The task is to find, among 10 sulfur-doped crystals that contain oxygen, one whose change in volume per atom is -1.74 % within 0.20 %. The change in volume per atom comes from PET-OMat-S+D3(BJ) calculations in UPET, run for one candidate at a time. For each candidate, the distance to the site's neighbours from earlier calculations is as follows.

| candidate | crystal structure | defect | mean distance to neighbours (Å) |
|---|---|---|---|
| CaSiO3 | cubic perovskite | S-doped, cell of 40 atoms | 2.0973 |
| ZnCdO2 | P3m1 | S-doped, cell of 36 atoms | 2.3696 |
| LuIO | P4/nmm | S-doped, cell of 24 atoms | 3.5931 |
| SiGe3N4O2 | P1 | S-doped, cell of 30 atoms | 2.2405 |
| TaNO | P2_1/c | S-doped, cell of 24 atoms | 2.3462 |
| AgNO2 | Imm2 | S-doped, cell of 32 atoms | 1.5184 |
| Si2N2O | Cmc2_1 | S-doped, cell of 40 atoms | 2.1538 |
| ZnAg2SiO4 | Pc | S-doped, cell of 32 atoms | 2.1471 |
| YIO | P4/nmm | S-doped, cell of 24 atoms | 3.6339 |
| La2SeO2 | P-3m1 | S-doped, cell of 30 atoms | 3.0637 |

The choice follows a trend seen in earlier results for sulfur-doped crystals that contain oxygen: those with a larger distance to the site's neighbours mostly have a smaller change in volume per atom. Starting with S-doped ZnAg2SiO4, the calculated change in volume per atom is 2.60 %. To bring the value down, the next candidate has a larger distance to the site's neighbours: S-doped LuIO (3.5931 Å). The result is -1.37 %. The last result lies above the target. Going to a larger distance to the site's neighbours, the choice is S-doped YIO with 3.6339 Å, giving -1.83 %. That is within the tolerance, so this crystal is the one being looked for.